# Search over biaxial strain in the (001) plane for the wanted mean nearest-neighbour distance of PdPtSe2S2 (P2_1/c)

We want the biaxial strain in the (001) plane at which the mean nearest-neighbour distance of PdPtSe2S2 (P2_1/c) comes to 2.2908 Å, give or take 0.0009 Å, and we are finding it with PBEsol in VASP 6.6.1. Only -0.8, 0, +0.8 and +1.6 % are open to us as settings for the runs.

First up is the run at 0 %, which gives 2.2840 Å.

So far the result is too low. Since stretching a crystal usually moves its atoms apart, we moved to +1.6 % next, and that gave 2.2925 Å.

The results at 0 % and +1.6 % bracket the target, so we tried +0.8 % in the middle ground and got 2.2881 Å.

No setting meets the tolerance. The neighbours +0.8 % and +1.6 % bracket the target of 2.2908 Å, with +1.6 % nearer at 2.2925 Å. Drawing a straight line between their results, we would expect 2.2908 Å at about +1.29 %.